Among 12 crystals that contain rubidium, the one with a mean nearest-neighbour distance of 3.64 Å, within 0.05 Å, was sought. The mean nearest-neighbour distance was calculated for one candidate at a time at the PBEsol level with GPAW 26.7.0. The candidates are listed below together with their known mean atomic mass.

| candidate | structure | mean atomic mass (u) |
|---|---|---|
| RbScH4 | I-4m2 | 22.41 |
| RbVO2 | P4/mmm | 42.10 |
| RbKCu2Br3Cl3 | Cm | 59.77 |
| CsRbBr2 | P4/mmm | 94.55 |
| RbKGa2H8 | Cmmm | 22.67 |
| RbK3Na4S4 | P-43m | 35.25 |
| RbLiS | P6_3/mmc | 41.49 |
| CsRbSr2I6 | P4/mmm | 115.50 |
| Rb2GeSnIBr5 | Pmmm | 88.87 |
| Rb2NiO2 | I4/mmm | 52.33 |
| Rb2S3 | Cmc2_1 | 53.42 |
| RbNaS | P4/nmm | 46.84 |

Earlier results for crystals that contain rubidium show that those with a higher mean atomic mass mostly have a larger mean nearest-neighbour distance. This trend was used to guide the choice of candidates.

The calculation for RbScH4, chosen as the first candidate, yielded 2.06 Å. The result lay below the target. Accordingly, a candidate with a higher mean atomic mass was selected, namely CsRbBr2 (94.55 u), which gave 3.61 Å. With this value, the crystal sought was found, and no further candidates were examined.